### The band gap of Si3N4 (P6_3/m) as a function of share of Si replaced by Sn: locating a target value

The aim here is to find the share of Si replaced by Sn at which the band gap of Si3N4 (P6_3/m) comes to 4.4 eV, within 0.2 eV. Each step is a CAM-B3LYP calculation run in VASP 6.6.1. Structural relaxation was carried out earlier with HSE06 and not repeated for these calculations. Since calculations could be done at 0, 16.7, 50, 83.3 and 100 % only, the question must be answered among these values.

We begin at 0 % and obtain 9.2 eV. Too high at the outermost setting: the remaining candidates all lie on one side. Moving to 16.7 %, we obtain 7.9 eV. From a straight line through the two latest points, the target should lie at roughly 62 %. A run at 50 %, the nearest setting to this, yields 6.2 eV. Drawing a straight line through the last two results, we expect the target near 85 %. We therefore run at 83.3 %, the closest available setting, and obtain 4.9 eV. A straight line through the last two runs reaches the target at about 96 %. The nearest available setting is 100 %, which gives 4.4 eV. Since this is within the tolerance of the target value, the search is complete after five runs.

The complete sequence of runs is set out in the following table.

| share replaced (%) | band gap (eV) |
|---|---|
| 0 | 9.2 |
| 16.7 | 7.9 |
| 50 | 6.2 |
| 83.3 | 4.9 |
| 100 | 4.4 |